A value of the biaxial strain in the (001) plane is sought for which Ba3HfTi2O9 (Pmm2) has a density of 6.677 g/cm³, within 0.010 g/cm³. The density is calculated with r2SCAN using VASP. Calculations are available only at the settings -0.8, 0, +0.8 and +1.6 %.

The search is begun at -0.8 %, where 6.867 g/cm³ is found. A value that is too high has been obtained up to this point. Given that stretching a crystal usually lowers its density, the next run is made at +0.8 %. The result is 6.742 g/cm³.

On a straight line through the last two results the target lies near +1.63 %. This is approximated by +1.6 %, which gives 6.676 g/cm³. The target of 6.677 g/cm³ is thus reached within the tolerance, and the search ends here.